For 10 films with (001) faces that contain sulfur, a minimum direct gap of 1.9 eV is sought, within 0.1 eV. One candidate at a time is calculated, using PBEsol in Quantum ESPRESSO 7.5.

Values of mean nearest-neighbour distance from earlier calculations are available for all candidates. They are shown here.

| candidate | crystal structure | film | mean nearest-neighbour distance (Å) |
|---|---|---|---|
| PbS(001) | rock salt | 8.9 Å | 2.8563 |
| Ti3SO5(001) | – | 14 Å, S at the surface | 1.8708 |
| Si5S2O8(001) | – | 9 Å, S at the surface | 1.6622 |
| ZrGeSO3(001) | – | 10 Å, S at the surface | 1.9146 |
| BiS2(001) | C2/m | 13.2 Å | 2.4309 |
| Zn3W3S4O8(001) | – | 7 Å, S at the surface | 1.9402 |
| SrMgS2(001) | – | 10 Å, Sr at the surface | 2.5996 |
| Cu2S(001) | P4_32_12 | 5.2 Å | 2.1633 |
| Co2GeSeS2(001) | P2_1 | 11.1 Å | 2.2117 |
| Pb3Se2S(001) | Immm | 12.8 Å | 2.8469 |

For films with (001) faces that contain sulfur, earlier results indicate that a larger mean nearest-neighbour distance mostly goes with a smaller minimum direct gap. The candidates are chosen with this in mind.

The first candidate is BiS2(001). Its minimum direct gap comes out as 1.3 eV. Too low a value is found. Next comes Cu2S(001), whose mean nearest-neighbour distance is smaller, at 2.1633 Å. The result is 1.7 eV. From a straight line through the last two results, about 2.0295 Å is expected for the mean nearest-neighbour distance. Zn3W3S4O8(001) is nearest among those left, with 1.9402 Å. It gives 1.9 eV. This crystal is accordingly the one looked for, and no further crystals are examined.